Calculations with G0W0@PBE in VASP 6.6.1 are used to find the shear strain between [001] and [110] at which Al2AsP (P-4m2) has a minimum direct gap of 2.062 eV, to within 0.009 eV. Before these calculations, the structures were relaxed with a different method, PBE. At settings other than 0, +1.5, +3 and +4.5 %, no runs could be done.

The first run, at 0 %, gives 2.115 eV. With the first run at the limit of the range and its value too high, only the settings on the far side were left to try. +1.5 % came next and gave 2.068 eV. This meets the target within the tolerance, which ended the search.